**Screening of films with (010) faces that contain gold for a chosen surface energy**

This section looks among 11 films with (010) faces that contain gold for one whose surface energy lies within 0.040 J/m² of 0.891 J/m². Each candidate was calculated in turn with PBE in VASP 6.6.1. The mean nearest-neighbour distance of each candidate is known from earlier calculations and is listed in the following table.

\begin{tabular}{lrrr}
\hline
candidate & crystal structure & film & mean nearest-neighbour distance (Å) \\
\hline
AlAuC2N4(010) & C2/m & 4.8 Å & 1.4174 \\
GaAu(010) & Pnma & 7.5 Å & 2.6144 \\
ZnAuGe2(010) & Pmn2\_1 & 13.0 Å & 2.6445 \\
CuAuSn8(010) & C222 & 11.7 Å & 2.7870 \\
CsRbAu2Se2(010) & Amm2 & 3.6 Å & 2.7905 \\
Li2Au3Sn(010) & C2/m & 4.2 Å & 2.6489 \\
In2Au3Bi(010) & C2/m & 5.4 Å & 2.9225 \\
CoAuSi2(010) & Pmc2\_1 & 6.0 Å & 2.3299 \\
AlAu(010) & P2\_1/m & 3.5 Å & 2.4733 \\
Au2O3(010) & Fdd2 & 9.7 Å & 1.9901 \\
CuAuSn2(010) & Imm2 & 5.3 Å & 2.6914 \\
\hline
\end{tabular}

For films with (010) faces that contain gold, earlier results indicate that the surface energy is mostly lower where the mean nearest-neighbour distance is larger. I chose the candidates accordingly.

A first calculation for GaAu(010) gave 0.750 J/m². This is too low, so I turned to a crystal with a smaller mean nearest-neighbour distance: AlAu(010), whose mean nearest-neighbour distance is 2.4733 Å. It gave 0.873 J/m². That places the crystal within the tolerance, and the search among the candidates ended there.